Using UPET and PET-OMat-S, we sought the strain along [11-20] under uniaxial stress at which the volume per atom of ScInN2 (R3m) comes to 15.442 Å³, with a tolerance of 0.006 Å³. The calculations are limited to 0, +0.75, +1.5 and +2.25 %.

First result: 15.474 Å³, at +2.25 %.

So far the result is too high, and stretching a crystal usually gives it more volume. The search therefore moves to +0.75 %, with 15.402 Å³.

From a straight line through the last two runs, the estimate is +1.58 %. The run at +1.5 %, nearest to it, gives 15.440 Å³.

That matches 15.442 Å³ within tolerance, so the search stops here, after three runs.